Out of 10 crystals of space group Cm, we want the one with a mean nearest-neighbour distance of 2.527 Å, within 0.020 Å. Calculations use vdW-DF-C09 in SIESTA 5.4.2 and treat one candidate at a time.

For each candidate we already have the mean atomic mass, which is shown here.

| candidate | mean atomic mass (u) |
|---|---|
| Zr4Hf4C3N5 | 74 |
| SiSn | 73 |
| AlInO3 | 38 |
| MgZnCd2S4 | 55 |
| Cd4HgTe5 | 129 |
| MgZnCd2Te4 | 103 |
| MgZnCd2Se4 | 79 |
| ZrHf2Se3S3 | 87 |
| Mg2Zn4Te3S3 | 66 |
| AlIn3BP5 | 54 |

Previous results for crystals of space group Cm indicate that the mean nearest-neighbour distance is mostly larger when the mean atomic mass is higher. That helps us choose among the candidates.

We start with Zr4Hf4C3N5 and obtain 2.272 Å. The result is below target, so MgZnCd2Te4, with a higher mean atomic mass of 103 u, is next. It gives 2.738 Å. Fitting a straight line to the last two results points to a mean atomic mass of about 90 u. The nearest candidate left is ZrHf2Se3S3 with 87 u, and we find 2.578 Å. From the last two results, a linear estimate gives a mean atomic mass of about 82 u. Among the crystals not yet calculated, MgZnCd2Se4 is closest with 79 u. Its result is 2.544 Å. We have found the crystal we were looking for, after four runs.